# Finding the share of Cl replaced by Br at which Y2PCl3 (P4/mmm) reaches a target volume per atom

The volume per atom of Y2PCl3 (P4/mmm) is to reach 28.8 Å³, within 0.1 Å³, by a suitable choice of share of Cl replaced by Br. Calculations with PBEsol in VASP 6.6.1 find it. The available settings are limited to 0, 33.3, 66.7 and 100 %.

At 33.3 %, the first run gives 26.9 Å³. This is too low, and one run cannot show which way to go, so a second run is made at 66.7 %. It gives 27.6 Å³. The last step went the right way but not far enough, so the next run is at 100 %, further on. It gives 28.8 Å³. So the setting sought is 100 %, where the value is 28.8 Å³. It took three runs to reach 28.8 Å³.